## A search of films with (11-20) faces for a given ionisation energy

We seek, among 12 films with (11-20) faces, a crystal whose ionisation energy is 4.92 eV to within 0.08 eV. Each candidate is calculated in turn using r2SCAN in GPAW 26.7.0.

Earlier calculations give the following values of band gap for the candidates.

| candidate | crystal structure | film | band gap (eV) |
|---|---|---|---|
| Ge3Sn(11-20) | R3m | 8.3 Å, H-capped | 1.034 |
| ZnHgS2(11-20) | R3m | 5.9 Å | 1.935 |
| Sn3TeSeS(11-20) | P3m1 | 4.2 Å | 1.333 |
| Si2Ge(11-20) | P3m1 | 3.9 Å, H-capped | 2.401 |
| Ba2TlPCl2(11-20) | P-6m2 | 6.6 Å | 0.289 |
| ZnHgTeSe(11-20) | P3m1 | 8.6 Å | 1.466 |
| CdPbTeS(11-20) | R3m | 4.2 Å | 2.034 |
| Zn2BeS3(11-20) | P3m1 | 3.7 Å | 3.936 |
| NaBiF4(11-20) | R-3m | 4.0 Å | 5.038 |
| Ga2AsP(11-20) | R3m | 4.0 Å | 2.159 |
| CdPbTeSe(11-20) | R3m | 6.4 Å | 1.979 |
| MgCdAsCl(11-20) | P3m1 | 4.4 Å | 1.678 |

Among films with (11-20) faces, a larger band gap mostly goes with a higher ionisation energy, according to earlier results. The search uses this rule. Start with Si2Ge(11-20). The result is 5.18 eV. The result exceeds the target. We therefore choose CdPbTeS(11-20), whose band gap is smaller (2.034 eV), and obtain 5.34 eV. Contrary to the expected trend, CdPbTeS(11-20) lies further from the target. The band gap alone does not decide the outcome, and we proceed. To bring the value down, the search moves to a smaller band gap and takes MgCdAsCl(11-20) (1.678 eV), which gives 5.60 eV. The rule of thumb fails for MgCdAsCl(11-20): its result is further from the target. The band gap does not account for everything, so the search goes on. A smaller band gap should bring the value down. So we try Sn3TeSeS(11-20), at 1.333 eV. The result is 4.94 eV. This is the required crystal. The search took four runs.